### Adjusting the mean nearest-neighbour distance of SiGe (zinc blende) by shear strain between [110] and [001]

Calculations with AM05 in SIESTA are carried out at several settings of shear strain between [110] and [001] in order to determine where the mean nearest-neighbour distance of SiGe (zinc blende) reaches 2.4063 Å, within 0.0009 Å. The set of admissible settings is restricted to 0, +1.12, +2.25 and +3.38 %.

A first calculation is carried out at 0 %. It gives 2.4124 Å.

At the extreme setting used first, the computed value is too high. The remaining settings lie on a single side, and +1.12 % is taken next. It gives 2.4064 Å. The deviation from 2.4063 Å is within the tolerance. The search is therefore complete after two runs.